The aim was to find the biaxial strain in the (0001) plane at which the in-plane stress of ZnS (P6_3mc) reached 1.22 GPa, within 0.30 GPa. This was answered with PBEsol calculations in GPAW 26.7.0. Runs were possible only at the following settings: -1.6, -0.8, +0.8 and +1.6 %.

The run at +1.6 % came first and gave 2.44 GPa. With the value so far too high, the search moved to the side indicated by the physics, because more stretching needs more tensile stress. The run at +0.8 % gave 1.25 GPa. This was within the tolerance, and the search ended after two runs.